**Finding a crystal with the wanted net spin moment per atom among crystals that contain vanadium**

I was looking for one among 14 crystals that contain vanadium with a net spin moment per atom of 0.397 μB, to within 0.010 μB. Each candidate was calculated in turn in the unnamed plane-wave code using LDA.

The table below lists the density of states near the Fermi level of each candidate, taken from earlier calculations.

```
candidate                 DOS within 0.2 eV of the Fermi level (states/eV per atom)
VTe2 (CdI2 type)                                                              0.820
HfVO4 (P-4m2)                                                                 0.314
BaVS3 (P6_3/mmc)                                                              0.735
VAlO3 (R3c)                                                                   0.693
TiVO3 (R3c)                                                                   0.540
SrVO3 (cubic perovskite)                                                      0.301
VFe3N (P4/mmm)                                                                1.006
YV2CoH6 (Amm2)                                                                0.500
VPt3 (Cu3Au type)                                                             1.059
SrVNiAs2 (I-4m2)                                                              0.541
NbVO4 (Cmmm)                                                                  0.583
V3Co2NiSi3 (P3m1)                                                             0.522
TaVO4 (Cmmm)                                                                  0.580
TiVO4 (Cmmm)                                                                  0.477
```

For crystals that contain vanadium, a higher density of states near the Fermi level had mostly gone with a larger net spin moment per atom in earlier results. I chose candidates with that in mind.

1. The search began with HfVO4, for which I got 0.167 μB.
2. Too low, so I moved to a higher density of states near the Fermi level and tried VAlO3, whose density of states near the Fermi level is 0.693 states/eV per atom. The result was 0.400 μB.

That matched the target of 0.397 μB within the tolerance, which made this crystal the answer.